**Looking for the share of Cu replaced by Pd that gives Cu4Ag3Pt (Pmm2) the wanted density of states near the Fermi level**

Task: tune the share of Cu replaced by Pd until Cu4Ag3Pt (Pmm2) has a density of states near the Fermi level of 0.308 states/eV per atom, within 0.006 states/eV per atom. All runs are PBEsol in VASP. The available settings are limited to 0, 6.25, 12.5 and 25 %, and the answer must be sought among these.

Starting point 12.5 %, result 0.338 states/eV per atom. That is too high, and one run doesn't show which way to go, so we tried 0 % next. It gives 0.271 states/eV per atom. Going by a linear estimate, about 6.9 %. The nearest setting is 6.25 %, giving 0.305 states/eV per atom. That is within the tolerance, so the search stops here after three runs.